In this example we want to find the biaxial strain in the (0001) plane at which the mean nearest-neighbour distance of Mg2AsCl (R3m) comes to 2.521 Å, within 0.002 Å. We answer this with calculations using PBE+D3 in SIESTA. Only -3, -1.5, 0 and +1.5 % are available as settings for the runs, and any answer must be chosen from among them.

The first run is made at 0 % and gives a value of 2.554 Å. With a value that is too high, we can use what physics tells us to pick the next setting. In this case stretching a crystal usually moves its atoms apart, which points toward -3 %, and that setting gives 2.521 Å. This is close enough to 2.521 Å to count as a match, so no further runs are needed. In total we made two runs.